Locating the pressure at which Be (hcp) attains a target lattice parameter c

Calculations with PBE+D3, performed in VASP, are used to determine the pressure at which the lattice parameter c of Be (hcp) equals 3.508 Å to within 0.004 Å. Calculations are available only at the following settings: 0, 2.5, 5 and 10 GPa.

The search begins at 0 GPa, where the result is 3.530 Å. So far the value is too high. It is known that pressure usually shortens the lattice parameters. The search therefore moves to 2.5 GPa, and the result is 3.509 Å. This value satisfies the tolerance, and the search therefore ends.